The question is which of 10 crystals of space group R3 has a band gap of 4.087 eV, within 0.200 eV. The band gap is calculated for one candidate at a time with HSE06 in VASP 6.6.1. Structural relaxation had been performed separately, with rev-vdW-DF2, before the values reported here were computed.

The mean atomic mass is already known for each candidate and is listed in the following table.

| candidate | mean atomic mass (u) |
|---|---|
| Mo2GePbTe6 | 123.7 |
| PtMoSnSe6 | 98.2 |
| CdSiCl6 | 44.1 |
| MgTi2GeO6 | 28.9 |
| HfPtMoSe6 | 104.8 |
| MgHf2GeO6 | 55.0 |
| MgSi2GeO6 | 24.9 |
| MgGeSn2O6 | 43.0 |
| VFeBr6 | 73.3 |
| MnSnCl6 | 48.3 |

The choice of the next candidate is guided by earlier results for crystals of space group R3, in which a higher mean atomic mass is mostly accompanied by a smaller band gap. The search starts with CdSiCl6, for which the calculation gives 4.980 eV. As the value is too high, a candidate with a higher mean atomic mass is selected, namely MgHf2GeO6, with 55.0 u. Its result is 4.083 eV. The result matches the target of 4.087 eV within the tolerance, so this crystal is the one sought, found after two runs.